# Picking out one of the crystals that contain zinc by its band gap

Here 12 crystals that contain zinc are screened for a band gap of 0.77 eV, with a tolerance of 0.10 eV, by calculating one candidate after the other with PBEsol in FLEUR. The geometries used here come from an earlier relaxation with HSE06. Below are the candidates together with their mean atomic mass, which is known already.

```
candidate           mean atomic mass (u)
BaSrZn2O4 (Amm2)                      52
ZnCdSi2As4 (I-4)                      67
ZnSiO3 (R-3)                          28
ZnS (P6_3mc)                          49
Sc2ZnO4 (R3m)                         31
ZnTe (P6_422)                         96
ZnO (rock salt)                       41
ZnS (rock salt)                       49
ZnHgPbSe3 (P3m1)                     118
ZnGa2CdCu2S6 (P1)                     53
ZnAl2SiAs4 (I-42m)                    56
HfZn2SiO6 (R3)                        43
```

Earlier results for crystals that contain zinc show that those with a higher mean atomic mass mostly have a smaller band gap, which helps guide the choice of the next candidate. ZnHgPbSe3 was calculated first and gives a band gap of 0.53 eV. That is too low, so the next candidate should have a mean atomic mass that is lower: ZnTe, with 96 u. It gives 0.32 eV. For ZnTe the value went the wrong way despite the rule of thumb, which shows that the mean atomic mass alone does not decide the outcome. Even so, the search goes on. As the result lies below the target, the search continues with ZnCdSi2As4, where the mean atomic mass is lower at 67 u, and obtains 0.76 eV. That matches the target of 0.77 eV, and the search ends after three runs.